The question is at which strain along [010] under uniaxial stress the band gap of Mg2GeSe2O2 (Cm) reaches 1.58 eV. A tolerance of 0.01 eV is allowed. Calculations with HSE06@PBE in GPAW answer it. The crystal structures were relaxed beforehand with PBEsol. The search is limited to the settings -4.5, -3, -1.5 and 0 %.

A run at 0 % comes first. It returns 1.62 eV.

An extreme setting was tried first. The value there is too high. Only one direction is left open. Setting −3 % is run next. It yields 1.51 eV.

From the last two runs, a straight line gives about −1.1 %. We take −1.5 %, the nearest setting. It returns 1.57 eV.

That lies within the tolerance. The search took three runs.